Finding a target band gap among crystals of space group R3c

Which of 11 crystals of space group R3c has a band gap of 4.663 eV, within 0.200 eV? This is answered by calculating the band gap of one candidate at a time, with LAK in VASP 6.6.1. The calculations use structures that had first been relaxed with PBE. For every candidate, the mean atomic mass is already known. It is given in the following table.

| candidate | mean atomic mass (u) |
|---|---|
| ScInO3 | 41.55 |
| K3SbTe4 | 93.68 |
| AlInO3 | 37.96 |
| RuBiO3 | 71.61 |
| KHgBr3 | 95.88 |
| Ag3SbSe3 | 97.47 |
| GaInSe3 | 84.29 |
| ScBiO3 | 60.39 |
| TiIrO3 | 57.62 |
| AlGaO3 | 28.94 |
| LiTaO3 | 47.18 |

Among crystals of space group R3c, earlier results suggest that the band gap mostly falls as the mean atomic mass rises. The search uses this to choose the next candidate. For the first candidate, ScBiO3, the calculation gives 3.666 eV. That is below the target. The next candidate therefore has a lower mean atomic mass: LiTaO3, at 47.18 u, which gives 4.393 eV. Drawing a straight line through the last two points gives a mean atomic mass of roughly 42.27 u for the target, and the nearest remaining candidate, ScInO3 (41.55 u), yields 3.482 eV. The result for ScInO3 moved away from the target, against the rule of thumb. So the mean atomic mass is not all that counts, and the search continues. To bring the result up, the search picks a crystal with a lower mean atomic mass: AlGaO3 (28.94 u). It gives 4.648 eV. With this result the search is complete. It took four runs in total.